The task is to find, among 11 crystals that contain zirconium, a crystal whose mean nearest-neighbour distance is 2.81 Å, with a tolerance of 0.02 Å. Each candidate is calculated in turn using LDA in VASP 6.6.1.

The candidates, with their known mean atomic mass, are listed in the following table.

| candidate | structure | mean atomic mass (u) |
|---|---|---|
| Zr10SiSb6As | P-31m | 97.0 |
| Zr2Hf2TiN5 | I4mm | 65.7 |
| Mg2ZrSnO6 | P4/mmm | 35.5 |
| Zr2HfPb3O9 | Cmmm | 75.1 |
| ZrHf3N4 | Imm2 | 85.3 |
| ZrNb4N5 | R-3m | 53.3 |
| ZrSn2Pb3O9 | P4/mmm | 72.9 |
| ZrSiGeO6 | P2 | 32.0 |
| ZrSi3O8 | Cmmm | 25.3 |
| BaSrZrSnO6 | F-43m | 53.1 |
| SrZrAl2O6 | R32 | 32.9 |

Earlier results for crystals that contain zirconium show that those with a higher mean atomic mass mostly have a larger mean nearest-neighbour distance. This guides the choice of the next candidate.

First, ZrSn2Pb3O9 is calculated, giving 2.19 Å. The result is below the target. We therefore move to a higher mean atomic mass and take Zr10SiSb6As (97.0 u), which gives 2.80 Å. The result fits the target, so this is the crystal in question. In all, two runs were made.